This section looks for the biaxial strain in the (001) plane that gives VGa (Cmcm) a density of states near the Fermi level of 0.54 states/eV per atom, allowing a tolerance of 0.01 states/eV per atom. The calculations were carried out with LDA in GPAW 26.7.0. In practice, runs were possible at the following settings and no others: -1.5, -0.75, 0, +0.75 and +1.5 %.

A first run was made at +0.75 %, and the result is 0.60 states/eV per atom. Since this is too high and a single run gives no direction, a second run followed at 0 %, giving 0.57 states/eV per atom.

A straight line through the last two runs reaches the target at about -0.75 %. The nearest available setting is -0.75 %, which gives 0.54 states/eV per atom. The run at -0.75 % gives 0.54 states/eV per atom, close enough to 0.54 states/eV per atom, and the search stopped here after three runs.